Matching a wanted maximum gap near the Fermi level within point defects in crystals that contain beryllium

We search 11 point defects in crystals that contain beryllium for a maximum gap near the Fermi level of 1.286 eV, within 0.100 eV, running r2SCAN in the unnamed plane-wave code on a single candidate at each step.

From earlier calculations, the distance to the site's neighbours of every candidate is already known:

```
candidate,crystal structure,defect,mean distance to neighbours (Å)
KBe2BO3F2,R32,"Cl-doped, cell of 36 atoms",2.0872
MgBe3O4,I-42m,"Cu-doped, cell of 64 atoms",1.9136
BeCdHgSe3,P3m1,"Li-doped, cell of 24 atoms",2.6049
MgBe4Se4S,Imm2,"P-doped, cell of 50 atoms",2.3413
Zn5Be2Se3S4,R3m,"I-doped, cell of 42 atoms",2.7870
BeCdGe2As4,I-4,"In-doped, cell of 40 atoms",2.6123
BeTe,zinc blende,"S-doped, cell of 54 atoms",2.2106
BeS,zinc blende,"Sb-doped, cell of 54 atoms",2.3451
BeO,wurtzite,"P-doped, cell of 72 atoms",1.9715
Be3P2,Ia-3,"Mg-doped, cell of 40 atoms",2.4336
BeCdGe2P4,I-4,"Hg-doped, cell of 40 atoms",2.4976
```

For point defects in crystals that contain beryllium, earlier results indicate that the distance to the site's neighbours and the maximum gap near the Fermi level mostly move in opposite directions. The search therefore picks candidates by their distance to the site's neighbours. We start with P-doped MgBe4Se4S, which gives 2.308 eV. The result lies above the target. We move to a larger distance to the site's neighbours and take Hg-doped BeCdGe2P4 (2.4976 Å), which yields 1.221 eV. The search therefore ends with this crystal as the one sought.